Finding the biaxial strain in the (0001) plane that gives GaAlN2 (P3m1) a desired band gap

To find out which biaxial strain in the (0001) plane gives GaAlN2 (P3m1) a band gap of 4.035 eV, within 0.030 eV, we carry out a series of HSE06@PBE calculations in GPAW 26.7.0. The crystal structures had been relaxed beforehand with PBEsol. Calculations are available only at the following settings: -3, -1.5, 0, +1.5 and +3 %.

The search opens with a run at 0 %, which gives 4.220 eV. Since the result is too high and one point says nothing about the trend, we add a run at −3 %. It gives 4.335 eV. The result moved the wrong way, so the next run lies on the other side, at +1.5 %, and gives 4.016 eV. Since this agrees with 4.035 eV within the tolerance, the search is complete after three runs.

The table below lists every run described above, in the order in which it was carried out.

```
strain (%)  band gap (eV)
0                   4.220
−3                  4.335
1.5                 4.016
```